We calculate the volume per atom of 12 crystals that contain nickel one after another, with PBE in VASP, until one lands within 0.20 Å³ of 16.85 Å³.

The table gives the known mean atomic mass of each candidate.

\begin{tabular}{lr}
\hline
candidate & mean atomic mass (u) \\
\hline
Hf6Be9Ga6Ni8 (Fm-3m) & 70.34 \\
Ti2CoNiSi2 (Pmn2\_1) & 44.92 \\
Ga2Ni7Ge2 (P-6m2) & 63.23 \\
Ho5Ni2Sb (I4/mcm) & 132.97 \\
LaNi2P2 (I4/mmm) & 63.65 \\
AlNi12SiGe2 (I4/mmm) & 56.54 \\
NiRu2Si6 (P-3m1) & 47.70 \\
In2Ni3Au2 (Cm) & 114.24 \\
AlNi2Si (P4/mmm) & 43.11 \\
AlNiRhIr (R3m) & 95.20 \\
Fe2CoNi8Pd (P4/mmm) & 62.22 \\
NbNiMo2 (Heusler) & 85.87 \\
\hline
\end{tabular}

In crystals that contain nickel, a higher mean atomic mass usually comes with a larger volume per atom, according to earlier results. The search relies on this.

The first candidate is AlNi2Si, with a volume per atom of 11.56 Å³. The result falls short of the target. We move to a higher mean atomic mass and pick NbNiMo2 (85.87 u), which gives 15.20 Å³. The last two results, joined by a straight line, call for a mean atomic mass near 105.25 u. Among the candidates left, In2Ni3Au2 at 114.24 u comes nearest and gives 16.94 Å³. That is within the tolerance, so this crystal is the one sought. The search stops here.